In this example we had 11 crystals that contain oxygen and wanted to find one with a shear modulus of 47.33 GPa, within 3.00 GPa. We calculated the shear modulus with r2SCAN in the unnamed code, one candidate at a time.

The following table shows the formation energy for each candidate, taken from earlier calculations.

\begin{tabular}{lrr}
\hline
candidate & structure & formation energy (eV/atom) \\
\hline
ScWO4 & Cmmm & -2.85 \\
BeSeO4 & I-4 & -1.43 \\
MgZnO2 & Pmc2\_1 & -2.25 \\
InCu7O4 & C2/m & -0.49 \\
LaYGa2O6 & P4/mmm & -2.84 \\
NbPO5 & P4/nmm & -2.69 \\
SrBiSbO6 & P312 & -1.78 \\
Ge2N2O & Cmc2\_1 & -0.66 \\
Ba2TiPbO6 & P4mm & -2.66 \\
ScAlAg2O4 & P-3m1 & -2.28 \\
NaAuO & Cmme & -0.83 \\
\hline
\end{tabular}

Among crystals that contain oxygen, a higher formation energy had mostly gone together with a lower shear modulus in earlier results. This pattern helped us decide which candidate to try.

As the first candidate we took ScWO4. The result was 93.70 GPa. Since the value was too high, the next candidate needed a higher formation energy. We took BeSeO4 (-1.43 eV/atom), which gave 29.09 GPa. We drew a straight line through the last two results. It reached the target at a formation energy of about -1.83 eV/atom, so we took SrBiSbO6, the closest remaining candidate at -1.78 eV/atom. It gave 43.23 GPa. This was too low, so next we chose a crystal with a lower formation energy: MgZnO2, whose formation energy is -2.25 eV/atom. It gave 46.18 GPa. This was the crystal we had been looking for, so the search stopped here.